The aim here is to find the biaxial strain in the (001) plane at which MnSiCO (Cm) has a volume per atom of 11.57 Å³, within 0.03 Å³. The volume per atom was calculated with PBE in VASP 6.6.1. Runs could be performed only at -1.5, -0.75, 0, +0.75 and +1.5 %.

Starting at 0 %, we obtain 11.31 Å³.

Our value is too low. We know that stretching a crystal usually gives it more volume, so the next setting to try is +1.5 %, and it yields 11.57 Å³.

This is within the tolerance of the target, and the search ends here.